Using PBEsol in ABINIT, we look for the pressure that brings the density of ScAs (rock salt) to 5.4 g/cm³, allowing a tolerance of 0.1 g/cm³. It should be kept in mind that the calculations were restricted to 0, 2, 4 and 8 GPa.

Starting at 0 GPa, the result is 5.0 g/cm³. The current value is too low, and the physics offers a clear guide here: pressure raises the density. Following this, the search turns to 2 GPa, where the value is 5.1 g/cm³. A straight line through the last two runs reaches the target at about 8.0 GPa. The nearest available setting is 8 GPa, which gives 5.4 g/cm³. The value falls within the tolerance, and the search stops here, having used three runs.